The aim here is to find the biaxial strain in the (0001) plane for which Ni3IrSi8 (R-3m) has a density of 5.902 g/cm³, within 0.020 g/cm³, using PET-MAD-S 1.6 calculations in UPET 0.3.1. Runs are limited to -2.4, -1.2, 0, +1.2 and +2.4 %, and no intermediate settings are available.

The first run, at +1.2 %, gives 5.970 g/cm³. So far the value is too high. It is known that stretching a crystal usually lowers its density. The search therefore moves to +2.4 %, which gives 5.890 g/cm³. This lies within the tolerance, and the search is complete after two runs in total.